**Finding the shear strain between [100] and [010] at which Ge3SnTeSe3 (Pm) reaches a chosen minimum direct gap**

In this exercise we ask at which shear strain between [100] and [010] the minimum direct gap of Ge3SnTeSe3 (Pm) reaches 0.512 eV, within 0.006 eV. We answer the question with SCAN calculations in VASP. Before these calculations, all structures were relaxed with a different method, rev-vdW-DF2. Keep in mind that runs are available only at 0, +1.8, +3.6 and +5.4 %, so the answer has to be one of these values.

A first run at 0 % gives a value of 0.593 eV. Since the first run already sat at an end of the range and came out too high, the search can only move the other way. +1.8 % gives 0.539 eV. That moved us towards the target without reaching it, so the next run is further on, at +3.6 %. It gives 0.515 eV. The result is within the accepted tolerance, so we can stop.